The question here is which of 9 crystals that contain phosphorus has a band gap of 2.290 eV, to within 0.060 eV. We calculate the band gap for one candidate at a time with mBJ in VASP. Structures were not relaxed in these runs but taken from a prior relaxation with PBEsol.

We already have the mean atomic mass for all the candidates. It is given in the table below.

| candidate | structure | mean atomic mass (u) |
|---|---|---|
| AlBPN | P3m1 | 21 |
| In3As2P | P3m1 | 88 |
| Ga3As2P | P3m1 | 65 |
| AlGaSbP | P3m1 | 62 |
| Al10GaInP6N6 | P1 | 30 |
| Al3As2P | P3m1 | 44 |
| In3SbAsP | Imm2 | 95 |
| Ga5SbP4 | I-4 | 59 |
| Ca6SbPN2 | P4/mmm | 42 |

Among crystals that contain phosphorus, a higher mean atomic mass has mostly gone with a smaller band gap in earlier results. We use this to choose the next candidate.

The search begins with In3SbAsP, giving 0.522 eV.

Since the value is too low, a crystal with a lower mean atomic mass comes next. That is Ca6SbPN2, at 42 u, and it yields 1.216 eV.

The value falls short of the target, which points to a lower mean atomic mass. The next candidate is AlBPN, with 21 u, giving 2.302 eV.

This is the crystal we were looking for, so the search ends here.